The question is at which thickness of a hydrogen-capped film with (110) faces the band gap of SiGe (zinc blende) reaches 2.3 eV, within 0.1 eV. I answer it with PBE calculations in SIESTA 5.4.2. I took the crystal structures from a previous relaxation with PBEsol. The set of settings I can compute is fixed to 3.9, 5.9, 7.9 and 9.8 Å, and no other setting can be checked.

The first run, at 5.9 Å, gives 1.6 eV.

The value is too low, but I do not yet know the direction. At 3.9 Å, I obtain 2.3 eV.

This is close enough to 2.3 eV, so no further run is needed.